Biaxial strain in the (111) plane needed for a chosen minimum direct gap in K2NaAlF6 (Fm-3m)

We look for the biaxial strain in the (111) plane at which K2NaAlF6 (Fm-3m) has a minimum direct gap of 7.14 eV, within 0.01 eV. The runs use PBEsol in the unnamed plane-wave code. Calculations exist for -2.25, -1.5, -0.75 and 0 % and for no other settings.

A first calculation at −2.25 % returns 7.19 eV.

After a first run at the end of the range that came out too high, only one direction is left. −1.5 % gives 7.14 eV. The value is close enough. The search ends after two runs.